The task is to find the share of Si replaced by Ge that gives Si5C7 (Cm) a mean nearest-neighbour distance of 1.7038 Å, to within 0.0020 Å. The mean nearest-neighbour distance is calculated with PET-MAD-S 1.6 in UPET. Runs are possible at 0, 40, 60, 80 and 100 % and at no other setting.

The search starts at 0 %, where the value is 1.6995 Å. The opening run sat at one end of the range of settings. Its value is too low. This leaves only the settings on one side. The search continues with 60 %, which yields 1.7312 Å.

The target is enclosed by the runs at 0 % and 60 %. At 40 %, inside that range, the value is 1.7118 Å. Between the neighbouring settings 0 % and 40 %, the result passes the target of 1.7038 Å. Neither setting comes within the tolerance. The closest value belongs to 0 % and is 1.6995 Å. An estimate by straight-line interpolation gives about 14 % for the target.